# Screening crystals of space group Cmmm that contain nitrogen by their minimum direct gap

Our question is which of 8 crystals of space group Cmmm that contain nitrogen has a minimum direct gap equal to 0.260 eV, within a tolerance of 0.010 eV. We answer it by calculating one candidate at a time, with PBE in FLEUR MaX-R8.1. These calculations start from crystal structures that had been relaxed with PBEsol. For every candidate the mean atomic mass is already known, as listed in the following table.

| candidate | mean atomic mass (u) |
|---|---|
| Y2ScAlN4 | 38.2 |
| Sc3InN4 | 38.2 |
| ScAlGa2N4 | 33.4 |
| Sc3GaN4 | 32.6 |
| YScInN3 | 48.5 |
| Sc3AlN4 | 27.2 |
| YScGaN3 | 40.9 |
| ScAlIn2N4 | 44.7 |

Among crystals of space group Cmmm that contain nitrogen, a higher mean atomic mass has mostly gone together with a larger minimum direct gap in earlier results. This helps us decide which candidate to try next.

We begin with Sc3GaN4. Its minimum direct gap comes out as 0.495 eV. The result lies above the target. We therefore turn to Sc3AlN4, which has a lower mean atomic mass of 27.2 u, and obtain 0.258 eV. This is the crystal we were looking for, and the search ends here after two runs.